The task in this exercise is to find the pressure that brings the lattice parameter a of Na2Bi2SO3 (Imm2) to 4.666 Å, to within 0.006 Å, using PBE as implemented in GPAW 26.7.0. Calculations are available only at the following settings: 0, 1, 2 and 4 GPa.

We begin at 0 GPa and obtain 4.724 Å. Physics tells us that pressure usually shortens the lattice parameters. With the current value too high, the search moves to 1 GPa, which gives 4.700 Å. The linear estimate from the last two runs is about 2.4 GPa. Taking the nearest setting, 2 GPa, we find 4.681 Å. The direction was right, the distance too short. Going on to 4 GPa yields 4.649 Å. Between the neighbouring settings 2 GPa and 4 GPa lies the target, 4.666 Å, but neither result is within the tolerance. The search therefore ends without a match. The closest is 2 GPa, giving 4.681 Å. Interpolating in a straight line gives about 2.9 GPa.